### Search over strain along [001] under uniaxial stress for a target mean nearest-neighbour distance in Fe15Co (Pm-3m)

The aim is to find the strain along [001] under uniaxial stress for which Fe15Co (Pm-3m) has a mean nearest-neighbour distance of 2.4264 Å, with a tolerance of 0.0004 Å. Each run is a calculation with PBEsol in Quantum ESPRESSO. Results can be looked up for the settings -1, 0, +1 and +2 %, but not for any intermediate setting.

Starting at 0 %, we obtain 2.4210 Å. At this point the result is too low. It is known that stretching a crystal usually moves its atoms apart. The search therefore continues with +1 %, and the value becomes 2.4235 Å. A linear estimate from the last two runs puts the target near +2.2 %. We use the closest available setting, +2 %, and get 2.4264 Å. This meets the target within the tolerance. In total the search took three runs.